The question is at which strain along [0001] under uniaxial stress the minimum optical phonon frequency of Si (P6_3/mmc) reaches 90 cm⁻¹, within 1 cm⁻¹. We answer it with PET-OMAD-S calculations in UPET 0.3.1. Only the settings 0, +0.8, +1.6 and +2.4 % can be used here, so any value in between has to be judged from these runs.

At +2.4 %, the result is 101 cm⁻¹. Starting from an extreme setting, the first result was too high. Settings on that side are exhausted by definition, so we move inward to +0.8 %. The result there is 90 cm⁻¹. This is acceptably close to the target of 90 cm⁻¹, so the search is complete.